Here we look for the biaxial strain in the (001) plane at which the in-plane stress of Li4VInO6 (Cm) equals −1.1 GPa, within 0.1 GPa, based on PET-OMat-S calculations in UPET. Runs are available only at the following settings: -1, -0.5, +0.5 and +1 %.

Starting at +0.5 %, the calculation gives 0.5 GPa.

So far the result is too high. It is known that more stretching needs more tensile stress, which points the search toward −1 %. That run gives −1.1 GPa. That falls within the tolerance, which completes the search in two runs.